A crystal among sheets that contain indium with the target band gap

I went looking among 11 sheets that contain indium for one with a band gap of 2.05 eV (tolerance 0.08 eV), running SIESTA with LDA on one candidate after another. I already had the mean nearest-neighbour distance of every candidate from previous calculations, listed below.

| candidate | form | mean nearest-neighbour distance (Å) |
|---|---|---|
| GaIn2Se3 | 2 layers | 2.51 |
| InSb3Te6 | 2 layers | 2.98 |
| In2S3 | single layer | 2.56 |
| TaInPCl | single layer | 2.49 |
| InBiTeSe2 | single layer | 2.83 |
| GaInS2 | single layer | 2.42 |
| GaIn3S4 | single layer | 2.44 |
| TaInPI | single layer | 2.59 |
| Ga3In3Te2Se4 | single layer | 2.54 |
| GaIn2Se2S | single layer | 2.49 |
| TaInPBr | single layer | 2.53 |

The choice was guided by earlier results on sheets that contain indium: those with a larger mean nearest-neighbour distance mostly have a smaller band gap. I began with InBiTeSe2 and found a band gap of 0.87 eV. That was too low. I tried TaInPI next, with a mean nearest-neighbour distance of 2.59 Å, which is smaller, and found 0.00 eV. TaInPI went the wrong way, contrary to what I expected from its mean nearest-neighbour distance. So mean nearest-neighbour distance is only part of the picture, and I continued. As the last result was too low, the search moved to a smaller mean nearest-neighbour distance and took GaInS2 (2.42 Å), giving 2.23 eV. Following a straight line through the last two results, the target lies at a mean nearest-neighbour distance of about 2.43 Å. The nearest crystal left is GaIn3S4 (2.44 Å), and its result was 2.04 eV. So this one fits, and I did not need to look further.